Screening crystals that contain nickel for a target maximum atomic spin moment

Using FLEUR with revPBE, the workflow calculates the maximum atomic spin moment of 13 crystals that contain nickel one by one until it finds a value of 1.3 μB, within 0.1 μB. The geometries entering the workflow had already been relaxed using PBE, not the method of the property calculations. For each candidate, the density of states near the Fermi level is known from previous calculations. The values are as follows.

| candidate | structure | DOS within 0.2 eV of the Fermi level (states/eV per atom) |
|---|---|---|
| Ni3Pt | Cu3Au type | 1.587 |
| MnNiSb | half-Heusler | 0.254 |
| Fe3NiPdPt | Pmm2 | 0.586 |
| FeNiIr2 | P4/mmm | 1.217 |
| AlCo2Ni | I4/mmm | 1.196 |
| InCo2Ni | I4/mmm | 1.318 |
| MnAlNi6 | P4/mmm | 0.849 |
| CoNiSi | half-Heusler | 1.539 |
| CoNiPd2 | Cmmm | 1.422 |
| Co2NiPt | I4/mmm | 1.093 |
| MnCoNi2 | F-43m | 1.393 |
| Fe2Ni3Pt3 | Cmmm | 0.781 |
| CoNiPt2 | Cmmm | 1.252 |

The choice is guided by earlier results for crystals that contain nickel, where the maximum atomic spin moment is mostly smaller when the density of states near the Fermi level is higher.

The search starts with MnNiSb, and the calculation gives 3.7 μB.

Since the result lies above the target, a crystal with a higher density of states near the Fermi level is taken next: InCo2Ni, at 1.318 states/eV per atom, which gives 1.5 μB.

From the last two points, a linear estimate suggests a density of states near the Fermi level of roughly 1.415 states/eV per atom. The candidate nearest to this is CoNiPd2, with 1.422 states/eV per atom, and its result is 2.0 μB.

For CoNiPd2 the value moved away from the target, which the rule of thumb did not predict. The density of states near the Fermi level therefore does not decide the outcome alone, and the search continues. With the last result too high, Ni3Pt is chosen next for its higher density of states near the Fermi level of 1.587 states/eV per atom. Its calculation gives 0.8 μB.

The linear estimate from the last two results is a density of states near the Fermi level of about 1.518 states/eV per atom. Among those left, CoNiSi lies closest (1.539 states/eV per atom) and gives 1.3 μB.

This crystal satisfies the target within the tolerance, which ends the search after five runs.